We calculate the Debye temperature of 12 crystals that contain indium one after another, with PBEsol in VASP, until one lands within 10 K of 285 K.

Each candidate already has a calculated volume per atom. The values are these:

```
candidate    structure  volume per atom (Å³)
In2Ag2TeSe3         C2                 28.66
In4SbAs2P        I-42m                 28.95
InRu         CsCl type                 16.21
Al3InSb2As2       Amm2                 27.24
AlIn3N4          P-43m                 14.07
InNi2Sb        Heusler                 15.65
Al3In2As3P2       Imm2                 23.81
SrMg2InSn         I4mm                 27.27
InAs         rock salt                 22.59
Sc2AlInO6           R3                 11.00
ScIn3N4          Pm-3m                 12.27
YInCu2         Heusler                 17.48
```

The choice follows a trend seen in earlier results for crystals that contain indium. Those with a larger volume per atom mostly have a lower Debye temperature.

1. We start with In4SbAs2P. Its Debye temperature comes out as 236 K.
2. The result stays under the target. The next candidate, Al3InSb2As2, has a smaller volume per atom (27.24 Å³) and gives 285 K.

The value falls within the tolerance, which makes this the crystal the search looks for.